Using r2SCAN in the unnamed code, we calculate the mean nearest-neighbour distance of 10 crystals of three elements one at a time until one comes to 2.5973 Å, within 0.0300 Å.

The table below lists the known mean atomic mass of each candidate.

| candidate | structure | mean atomic mass (u) |
|---|---|---|
| MnGaNi2 | Heusler | 60.5 |
| Ti3TaO8 | P2/m | 37.7 |
| SrCu3O4 | Cmmm | 42.8 |
| TiAl5Ru6 | Cmmm | 65.8 |
| TaVO5 | Pm | 44.6 |
| Na6BiSb | P-6m2 | 58.6 |
| VAlO3 | cubic perovskite | 25.2 |
| MoSiGe | I4mm | 65.6 |
| YAlO3 | P6_3/mmc | 32.8 |
| MgCdS2 | Cm | 50.2 |

To choose the next candidate, we rely on a trend seen in earlier results for crystals of three elements: a higher mean atomic mass mostly comes with a larger mean nearest-neighbour distance.

Starting with VAlO3, we get 1.9459 Å. To bring the result up, we choose TaVO5, whose mean atomic mass is higher at 44.6 u. The calculation gives 1.8097 Å. TaVO5 takes us further from the target, which the rule of thumb does not predict. The mean atomic mass alone does not decide the outcome, so the search goes on. To bring the result up, we choose TiAl5Ru6, whose mean atomic mass is higher at 65.8 u. The calculation gives 2.5819 Å. The value agrees with the target within the tolerance, and the search is complete after three runs.